### Finding the biaxial strain in the (0001) plane that gives SiC (R3m) a chosen mean nearest-neighbour distance

Calculations with PBEsol in the unnamed code determine the biaxial strain in the (0001) plane that brings the mean nearest-neighbour distance of SiC (R3m) to 1.8927 Å within 0.0007 Å. Only the settings -1.6, -0.8, 0, +0.8 and +1.6 % are available for runs.

Starting at 0 %, the result is 1.8848 Å.

As stretching a crystal usually moves its atoms apart, a value that is too low points to +0.8 %. That run gives 1.8927 Å. With 1.8927 Å at +0.8 %, the target of 1.8927 Å is met after two runs.